At which share of Ti replaced by Hf does the elastic constant C13 of TiB2 (P6/mmm) reach 111 GPa, give or take 6 GPa? Calculations with PET-OMAD-S in UPET can answer that. Runs are possible at 0, 25, 75 and 100 %, and at no other settings.

At 75 %, the first calculation comes out at 125 GPa. The value is above the target, and it is not yet clear which way the setting should change. At 0 % the result is 90 GPa. A linear estimate from the last two runs points to about 45 %. The nearest setting we can use is 25 %, and it gives 94 GPa. The search ends without a match. Settings 25 % and 75 % sit next to each other and bracket the target of 111 GPa, but both results miss it by more than the tolerance. Of the two, 75 % comes closer, with 125 GPa. Drawing a straight line between them puts the target at roughly 52 %.